Runs with SevenNet-l3i5 in SevenNet 0.13.0 are used to determine the pressure at which TlSnF3 (cubic perovskite) has a density of 6.308 g/cm³, within 0.040 g/cm³. The settings open to calculation are limited to 0, 1.5, 3 and 4.5 GPa.

Starting at 3 GPa, the result is 6.392 g/cm³.

At this stage the result is too high. It is known that pressure raises the density, so the search moved to 1.5 GPa, which gave 6.204 g/cm³.

No setting meets the tolerance. The target of 6.308 g/cm³ lies between the results for the neighbouring settings 1.5 GPa and 3 GPa, but neither is close enough. The nearer is 3 GPa, with 6.392 g/cm³, and a straight line between the two results reaches the target at about 2.3 GPa.